Dependence of the density of CuSn4 (Ccce) on biaxial strain in the (001) plane

Calculations with PBE in VASP were used to find the biaxial strain in the (001) plane at which CuSn4 (Ccce) has a density of 7.420 g/cm³, within 0.020 g/cm³. Runs can be performed at -2, -1, 0, +1 and +2 %, and at no other setting.

The starting point was −1 %, which gave 7.347 g/cm³. So far the result is too low. It is known that stretching a crystal usually lowers its density. The search therefore moves to −2 %. There the value is 7.409 g/cm³. This lies within the tolerance of the target value. No further runs are needed.